## Setting the mean nearest-neighbour distance of MgO (rock salt) by adjusting the share of Mg replaced by Cd

Using r2SCAN as run in VASP 6.6.1, calculations are performed for MgO (rock salt) at several values of the share of Mg replaced by Cd until its mean nearest-neighbour distance lies within 0.0100 Å of 2.0913 Å. Runs can be carried out only at 0, 25, 50, 75 and 100 %, so the answer has to be found among these settings.

Starting at 25 %, the calculation returns 2.1963 Å. The value lies above the target. Since one run alone does not indicate the direction to take, a second calculation is done at 75 %, which gives 2.3193 Å.

The result moved away from the target rather than towards it. A run on the other side, at 0 %, gives 2.0975 Å. This is within the tolerance, and the search ends here after three runs.